We looked for a crystal with a maximum zone-centre phonon frequency without LO shift of 157.1 cm⁻¹, give or take 8.0 cm⁻¹, among 12 crystals that contain tellurium. Candidates were calculated one by one with PBE+D3(BJ) in VASP.

From earlier calculations, the candidates have the following values of volume per atom:

| candidate | volume per atom (Å³) |
|---|---|
| ZrSiTe (P4/nmm) | 20.7 |
| ScBiTe2S (R3m) | 27.5 |
| HgPbTeSe (P6_3mc) | 35.2 |
| ReTeS (P-6m2) | 20.2 |
| Mg3Te2Se (P3m1) | 30.4 |
| WMoTeS3 (P3m1) | 18.9 |
| Hg2TeSe (R3m) | 32.3 |
| ZnPbTeSe (Pmm2) | 29.1 |
| TiTeS (P6_3mc) | 22.3 |
| Sb2Te3 (Pnma) | 31.6 |
| GaIn3Te4 (P3m1) | 34.0 |
| As2Te2Se (R3m) | 25.2 |

Among crystals that contain tellurium, a larger volume per atom has mostly gone with a lower maximum zone-centre phonon frequency without LO shift in earlier results, and the search uses that as a guide.

We start with GaIn3Te4, which gives 236.7 cm⁻¹. The result is above the target, so the next candidate should have a larger volume per atom. HgPbTeSe, with 35.2 Å³, comes out at 159.5 cm⁻¹. This crystal is the one we were after, and the search ends.